To find out at which shear strain between [1-100] and [0001] the band gap of ZnBeSe2 (P3m1) equals 3.836 eV to within 0.005 eV, a series of TASK calculations was run in GPAW 26.7.0. All calculations were done on structures that had previously been relaxed with PBEsol. Only the settings 0, +1.5, +3 and +4.5 % were available for the runs.

A first run was made at +4.5 % and gave 3.754 eV. A value below the target was obtained in the first run, which used a setting at one end of the range. The search is therefore continued on the one remaining side, with +3 %. The result is 3.797 eV. From a linear estimate based on the last two runs, the target should be reached at about +1.6 %. Running at the nearest available setting, +1.5 %, gives 3.834 eV. As this falls within the allowed deviation from 3.836 eV, the search stopped here, having taken three runs in total.